Among 10 crystals that contain magnesium, one with an effective hole mass of 0.578 mₑ, within 0.007 mₑ, is sought. Each candidate gets a separate AM05 calculation in VASP.

The minimum direct gap of every candidate is known from earlier calculations:

| candidate | minimum direct gap (eV) |
|---|---|
| MgZnHgTe3 (Imm2) | 0.694 |
| SrMgS2 (P4/mmm) | 1.617 |
| MgPbS2 (R-3m) | 1.361 |
| Mg6TeSeS4 (P3m1) | 1.271 |
| MgS (rock salt) | 3.732 |
| MgTe (zinc blende) | 2.406 |
| Mg2Ag2CS (P4mm) | 0.422 |
| SrMgSe2 (P4/mmm) | 0.907 |
| MgAlGaSe4 (I-4) | 2.311 |
| MgWN2 (P6_3/mmc) | 1.728 |

In earlier results for crystals that contain magnesium, those with a larger minimum direct gap mostly have a larger effective hole mass. The choice of candidate follows this trend.

The search starts with Mg6TeSeS4, which gives 0.459 mₑ. This is too low, so the next candidate has a larger minimum direct gap: MgAlGaSe4, at 2.311 eV. It gives 0.579 mₑ. This crystal fits the target, and no further candidates are needed.